Among 11 crystals that contain nitrogen, one is to be found whose band gap equals 1.89 eV within a tolerance of 0.10 eV. The candidates are calculated one after another, with r2SCAN+D3(BJ) in GPAW. The table below lists the volume per atom of the candidates, taken from earlier calculations.

| candidate | structure | volume per atom (Å³) |
|---|---|---|
| MgSiN2 | P3m1 | 10.7 |
| LiZnN | half-Heusler | 9.5 |
| ZnSnN2 | P-6m2 | 14.4 |
| ZnGeN2 | P-6m2 | 12.6 |
| AlB3PN3 | Pmm2 | 11.3 |
| Al2In2SbN3 | P3m1 | 16.4 |
| MgGeN2 | P3m1 | 11.8 |
| AlB3N4 | Pmm2 | 10.3 |
| GaN | NiAs type | 9.6 |
| AlN | rock salt | 8.2 |
| AlBAsN | P-6m2 | 15.7 |

Earlier results for crystals that contain nitrogen show a tendency for a larger volume per atom to go with a smaller band gap, and this tendency guides the search.

MgSiN2 is calculated first. The result is 2.25 eV. A value above the target calls for a crystal with a larger volume per atom. The choice falls on MgGeN2 (11.8 Å³), which yields 0.65 eV. A straight-line estimate gives a volume per atom of approximately 10.9 Å³ for the target. Of the candidates left, AlB3PN3 lies nearest, at 11.3 Å³, and a value of 1.85 eV is found. The crystal sought has thus been found, after three runs.